The question here is which biaxial strain in the (100) plane sets the density of WMoSeS3 (Cm) to 6.87 g/cm³, within 0.01 g/cm³, and we answer it with PBE+D3(BJ) calculations in VASP 6.6.1. Only the settings -0.75, 0, +0.75 and +1.5 % are open to calculation.

The search begins at 0 %, where the result is 7.02 g/cm³. The current result is too high. It is known that stretching a crystal usually lowers its density. The search accordingly steps to +0.75 %, where the value becomes 6.95 g/cm³. A straight line through the last two runs reaches the target at about +1.61 %. The nearest available setting is +1.5 %, and it gives 6.87 g/cm³. The value falls within the tolerance, and the search concludes here.